Which share of Cu replaced by Zn gives SrCu5 (P6/mmm) the required volume per atom

PBEsol calculations in VASP locate the share of Cu replaced by Zn that gives SrCu5 (P6/mmm) a volume per atom of 17.80 Å³, within 0.10 Å³. We can run calculations only at 0, 40, 60, 80 and 100 %.

The search begins at 0 %, which gives 15.40 Å³. The first run takes the outermost setting and undershoots the target. With settings available on one side only, 40 % comes next and produces 16.35 Å³.

The direction is right and the step too small. A run further on, at 60 %, yields 16.89 Å³. From the last two runs, a linear estimate gives about 94 %. The closest setting is 100 %, and it gives 17.84 Å³. The run at 100 % returns 17.84 Å³, which meets the target of 17.80 Å³. We stop after four runs.